To identify a crystal with an elastic constant C12 of 39.9 GPa (tolerance 2.0 GPa) among 11 crystals of space group R-3m, PBEsol+D3 calculations were run in SIESTA for one candidate at a time.

Values of the mean nearest-neighbour distance from earlier calculations are given for all candidates in the table that follows.

| candidate | mean nearest-neighbour distance (Å) |
|---|---|
| NaAgF2 | 2.3241 |
| SrMgSe2 | 2.8484 |
| AlAgO2 | 1.9599 |
| NaAgBr2 | 2.8592 |
| AlCuSe2 | 2.3278 |
| MgGeN2 | 2.0850 |
| As2Te2Se | 2.8234 |
| P2Te2Se | 2.7104 |
| Ca2AsBr | 2.9176 |
| LiInO2 | 2.2066 |
| Ca2AsCl | 2.8836 |

Earlier results for crystals of space group R-3m showed that those with a larger mean nearest-neighbour distance mostly had a lower elastic constant C12. This guided the choice of candidates.

A first calculation for Ca2AsBr yielded an elastic constant C12 of 23.3 GPa. The next candidate, P2Te2Se, was chosen for its smaller mean nearest-neighbour distance of 2.7104 Å, because the previous value was too low. It gave 28.6 GPa. From the last two results, a straight line indicated a mean nearest-neighbour distance of about 2.2686 Å. Of the crystals not yet calculated, NaAgF2 (2.3241 Å) was closest and gave 40.6 GPa. This crystal was therefore the one sought, and the search ended.